**Share of Se replaced by S as a means of adjusting the density of Ga4TeSe3 (P3m1)**

We sought the share of Se replaced by S at which the density of Ga4TeSe3 (P3m1) reaches 4.84 g/cm³, within 0.04 g/cm³, using PET-OMat-S+D3(BJ) calculations in UPET 0.3.1. The accessible settings are restricted to 0, 33.3, 50, 83.3 and 100 %.

The first run, at 0 %, gave 5.18 g/cm³. Starting at the limit of the range, the first run gave too high a value. The remaining settings all lie on one side of it. Of these, 50 % comes next. Its run gives 4.83 g/cm³. This lies within the tolerance of the target value. No further runs are needed.